Calculations with r2SCAN in the unnamed code, one candidate at a time, should find which of 15 crystals of three elements has a mean nearest-neighbour distance of 2.1323 Å within 0.0300 Å. We start from the mean atomic mass of each candidate, which the table gives:

| candidate | mean atomic mass (u) |
|---|---|
| NaInS2 (I-42d) | 50.48 |
| TiZnN2 (P3m1) | 35.32 |
| InNiSb (half-Heusler) | 98.42 |
| TiPt2Mo5 (P-4m2) | 114.72 |
| Ti3In3Ir2 (P-62m) | 109.06 |
| RbCuCl3 (P6_3/mmc) | 51.07 |
| LiAlO2 (I-42d) | 16.48 |
| Sc2GaN3 (P-3m1) | 33.61 |
| NbMoN2 (P6_3/mmc) | 54.22 |
| HfNbB2 (R-3m) | 73.25 |
| Nb4CrN5 (I4/mmm) | 49.37 |
| LiAuTe (Fddd) | 110.50 |
| V3W4N7 (P3m1) | 70.45 |
| CrAg2O2 (P-3m1) | 59.95 |
| CdZnS2 (R3m) | 60.48 |

Earlier results for crystals of three elements guide the search. In these crystals, the mean nearest-neighbour distance is mostly larger when the mean atomic mass is higher.

For TiZnN2, the first candidate, the calculated mean nearest-neighbour distance is 1.9806 Å. The value falls short, so the search moves to a higher mean atomic mass. RbCuCl3, at 51.07 u, returns 2.6378 Å. The result lies above the target. We therefore turn to Nb4CrN5, whose mean atomic mass of 49.37 u is lower, and obtain 2.1374 Å. With this result, the search has found the crystal it needs.